For AlIn3As3P (Pm), the question was at which pressure its lattice parameter c would equal 8.379 Å, to within 0.010 Å. Runs with PBE in CP2K 2026.2 were made to answer it. The calculations were restricted to the settings 0, 1.5, 3, 4.5 and 6 GPa, and no other values were accessible.

The first value obtained, at 1.5 GPa, was 8.447 Å.

Because pressure usually shortens the lattice parameters, and the value obtained so far was too high, the appropriate next setting was 3 GPa. It gave 8.383 Å. The search was therefore finished, having reached 8.379 Å within the tolerance.